Which of the crystals with the cubic perovskite structure has the elastic constant C11 we need

I looked for one of 9 crystals with the cubic perovskite structure with an elastic constant C11 of 363.13 GPa within 20.00 GPa, calculating the candidates one by one with HSE06 in VASP 6.6.1. The candidates' mean nearest-neighbour distances, from calculations done earlier, are set out in this table:

```
candidate  mean nearest-neighbour distance (Å)
NaTaO3                                    2.13
SrSnO3                                    2.20
SrTiO3                                    2.11
LiPbBr3                                   3.20
KTaO3                                     2.16
TaAgO3                                    2.14
CaSiO3                                    1.93
LiTaO3                                    2.12
CsPbBr3                                   3.23
```

Within crystals with the cubic perovskite structure, earlier results point to a lower elastic constant C11 for those with a larger mean nearest-neighbour distance in most cases, so I used that as a guide.

For SrSnO3, the first candidate, the elastic constant C11 came out as 318.37 GPa. Too low, so I moved to a crystal with a smaller mean nearest-neighbour distance, namely SrTiO3 (2.11 Å), which gave 355.99 GPa. This crystal fits the target, so no further candidates needed checking.